The aim was to find the biaxial strain in the (110) plane at which the minimum direct gap of AlP (zinc blende) reached 4.03 eV, within 0.01 eV. Calculations with HSE06 in Quantum ESPRESSO were used to answer this. Before these calculations, the structures had been relaxed with r2SCAN. The set of settings at which runs could be made was restricted to -1, -0.5, 0, +0.5 and +1 %.

A first calculation was made at 0 %. The result was 4.26 eV. The value was above the target. Since one run gave no direction, a second run followed at -0.5 %, giving 4.29 eV. The previous step moved away from the target, so the search turned to +0.5 %, on the other side. This gave 4.15 eV. A linear estimate from the last two runs put the target at about +1.36 %, so the next run was made at the nearest available setting, +1 %. It gave 4.03 eV. With the result within the tolerance around the target of 4.03 eV, the search was complete after four runs.